The task: find among 16 crystals of space group Pmm2 one whose minimum optical phonon frequency is 89 cm⁻¹, within 4 cm⁻¹. I worked through the candidates one at a time with PET-OMat-S in UPET. The table below lists the bulk modulus for every candidate, taken from earlier calculations.

\begin{tabular}{lr}
\hline
candidate & bulk modulus (GPa) \\
\hline
AlTlAsP & 56.98 \\
Cu5AgSn2 & 97.18 \\
Ti2Ni3PdSi2 & 165.87 \\
GaCu6Sb & 104.92 \\
Ga6As4PN & 69.25 \\
Mg2Hg2Te3S & 36.30 \\
Co3Ni2Pd3 & 156.41 \\
Al2In4As3P3 & 59.62 \\
AlGaBiP & 52.61 \\
MnFeCo3Ni3 & 170.75 \\
MnNi4PdPt2 & 168.73 \\
GaInBiP & 43.67 \\
Si5Ge2SnC4 & 129.55 \\
CrMoN2 & 351.47 \\
MgCdPCl & 29.06 \\
HfTiCuP3 & 120.21 \\
\hline
\end{tabular}

Earlier results for crystals of space group Pmm2 show that those with a higher bulk modulus mostly have a higher minimum optical phonon frequency, and I used this to guide my choice.

I started with Ti2Ni3PdSi2, which gives 80 cm⁻¹.

The result is below the target, so I picked MnFeCo3Ni3, whose bulk modulus is higher at 170.75 GPa. It gives 150 cm⁻¹.

The value is too high, so the next candidate has a lower bulk modulus: MnNi4PdPt2, at 168.73 GPa, giving 89 cm⁻¹.

That value is what I was looking for, so the search ends with this crystal.